Setting the density of SiC (zinc blende) by adjusting the biaxial strain in the (111) plane

We look for the biaxial strain in the (111) plane that brings the density of SiC (zinc blende) to 3.130 g/cm³, allowing a deviation of 0.004 g/cm³. Each run uses MACE-MPA-0 in MACE. Runs are possible at -0.5, 0, +0.5 and +1 % and at no other setting.

The search begins with a run at 0 %, which gives 3.155 g/cm³.

The value so far is too high. Since stretching a crystal usually lowers its density, the next setting to try is +1 %, which gives 3.101 g/cm³.

A straight line through the last two runs reaches the target at about +0.46 %. The nearest available setting is +0.5 %, which gives 3.128 g/cm³.

This meets the target of 3.130 g/cm³ within the tolerance, and the search ends.